Goal: a band gap of 0.806 eV ± 0.010 eV for GaP (R-3m), by varying the biaxial strain in the (0001) plane. Calculations: PBEsol, VASP. The available settings are -1.5, -0.75, 0, +0.75 and +1.5 %, and no others.

The run at -1.5 % comes out at 0.511 eV. With the extreme setting the value is too low, which leaves settings on one side only. -0.75 % comes next and gives 0.603 eV.

Drawing a straight line through the last two results gives roughly +0.90 %. The closest setting, +0.75 %, yields 0.763 eV. The last two runs, joined by a straight line, point to about +1.15 %. At +1.5 %, the closest available, the result is 0.832 eV. Between neighbouring settings +0.75 % and +1.5 % the result passes 0.806 eV without coming within the tolerance. Best: +1.5 %, 0.832 eV. Interpolated estimate: about +1.22 %.